This page records a search among 11 crystals of space group I-42m for an effective hole mass of 0.163 mₑ (tolerance 0.040 mₑ). Each candidate was calculated individually with PBEsol as implemented in the unnamed plane-wave code.

The following table lists the band gap of each candidate, taken from earlier calculations.

<table>
<tr><th>candidate</th><th>band gap (eV)</th></tr>
<tr><td>KLaHf2O6</td><td>4.06</td></tr>
<tr><td>ZnGa2SnN4</td><td>0.68</td></tr>
<tr><td>Zn2AlAuTe4</td><td>0.74</td></tr>
<tr><td>ZnGa2SiAs4</td><td>0.77</td></tr>
<tr><td>Mg2AlAuTe4</td><td>1.15</td></tr>
<tr><td>LuScAl2O6</td><td>3.04</td></tr>
<tr><td>LaScGa2O6</td><td>3.20</td></tr>
<tr><td>Zn2AlAgTe4</td><td>1.07</td></tr>
<tr><td>Zn2AlCuTe4</td><td>1.14</td></tr>
<tr><td>SrTiAl2O6</td><td>1.43</td></tr>
<tr><td>ZnAl2SiAs4</td><td>1.20</td></tr>
</table>

The selection is guided by earlier results for crystals of space group I-42m: in these, a larger band gap mostly goes with a larger effective hole mass.

Starting with ZnAl2SiAs4, the result is 0.210 mₑ.

The next candidate is Zn2AlAgTe4, selected for its smaller band gap of 1.07 eV, since the previous value was too high. Its result is 0.217 mₑ.

The result for Zn2AlAgTe4 does not follow the expected trend and moves away from the target. The band gap is therefore only a partial guide, and further candidates are considered. To lower the result, a candidate with a smaller band gap is needed. Zn2AlAuTe4, at 0.74 eV, gives 0.169 mₑ.

The result falls within the tolerance, so this crystal is the one that was looked for, and the search ends after three runs.